Finding the pressure that gives La2MgBiO6 (R-3) a chosen density

Using r2SCAN in VASP, we search for the pressure at which the density of La2MgBiO6 (R-3) equals 7.58 g/cm³, give or take 0.03 g/cm³. Calculations are available only at 0, 4, 8 and 12 GPa, so the answer has to be one of these settings.

Starting at 0 GPa, we find 7.14 g/cm³. 4 GPa is the next choice: the value is too low, and pressure raises the density. It yields 7.38 g/cm³.

From a straight line through the two latest points, the target should lie at roughly 7.3 GPa. A run at 8 GPa, the nearest setting to this, yields 7.57 g/cm³. Since this is within the tolerance of the target value, the search is complete after three runs.